Looking through films that contain tin for a target ionisation energy

The goal here is to find, among 12 films that contain tin, a crystal with an ionisation energy of 5.032 eV, within 0.060 eV. Each candidate is calculated separately with r2SCAN in the unnamed plane-wave code.

The table below collects the mean nearest-neighbour distance of the candidates, taken from earlier calculations.

| candidate | crystal structure | film | mean nearest-neighbour distance (Å) |
|---|---|---|---|
| Sn2SeS(11-20) | R-3m | 4.2 Å | 2.660 |
| Cd2SiSnP4(100) | I-4 | 8.6 Å | 2.361 |
| GeSn4Te5(110) | I4 | 13.9 Å | 2.917 |
| GeSnSb2Te5(010) | Cm | 6.2 Å | 2.782 |
| BeCdSn2P4(100) | I-4 | 11.3 Å | 2.323 |
| CaSnO3(10-11) | R-3 | 18.2 Å | 2.080 |
| Zn2GeSnAs4(100) | I-4 | 5.7 Å | 2.432 |
| SnPb3O6(11-20) | R-3 | 11.9 Å | 2.113 |
| SnSeS(110) | Imma | 8.1 Å | 2.561 |
| Ti2GeSnO8(001) | Immm | 9.8 Å | 1.886 |
| Ba2SnPbO6(100) | I4/m | 5.9 Å | 2.136 |
| Sn2Te5(100) | C2/m | 11.7 Å | 2.862 |

Among films that contain tin, earlier results suggest that the ionisation energy is mostly lower when the mean nearest-neighbour distance is larger. The search makes use of this trend. We begin with SnSeS(110). Its ionisation energy comes out as 6.051 eV. Too high. The next choice is GeSn4Te5(110), with a larger mean nearest-neighbour distance of 2.917 Å, and it yields 4.564 eV. Drawing a straight line through the previous two points, the target should be near a mean nearest-neighbour distance of 2.805 Å. The nearest remaining candidate is GeSnSb2Te5(010), at 2.782 Å, which gives 4.645 eV. Too low. The next choice is Sn2SeS(11-20), with a smaller mean nearest-neighbour distance of 2.660 Å, and it yields 5.053 eV. With a result this close to 5.032 eV, this crystal is the answer, found after four runs.